**The band gap of crystals that contain aluminium: looking for a match**

One at a time, 12 crystals that contain aluminium are examined with LDA in PySCF 2.15.1 to find a crystal whose band gap comes to 1.136 eV, within 0.080 eV.

As a guide, the following table gives the mean atomic mass of each crystal, already known.

```
candidate     structure  mean atomic mass (u)
AlGaIn2N4            Pm                 47.80
LaAl2BiO6        P4/mmm                 49.78
AlCu2BSe4           I-4                 60.10
LuAl2BiO6        P4/mmm                 53.39
InAlN2           Pmn2_1                 42.45
AlIn3As4             Cm                 83.89
Al2InSb2As        I-4m2                 81.20
NbAlPb2O6          Pmm2                 63.03
AlSb        zinc blende                 74.37
Al4Sb3N            Amm2                 60.90
GaAlSb2            P3m1                 85.06
ScAlInN3           P3m1                 38.13
```

In crystals that contain aluminium, as earlier calculations show, a higher mean atomic mass mostly coincides with a smaller band gap. The search takes this tendency as its guide. The first calculation, for NbAlPb2O6, yields 1.238 eV. Since the value is too high, the next candidate should have a higher mean atomic mass. AlSb, with 74.37 u, gives 1.171 eV. The search is complete: AlSb gives 1.171 eV, close enough to 1.136 eV. In total, two runs were needed.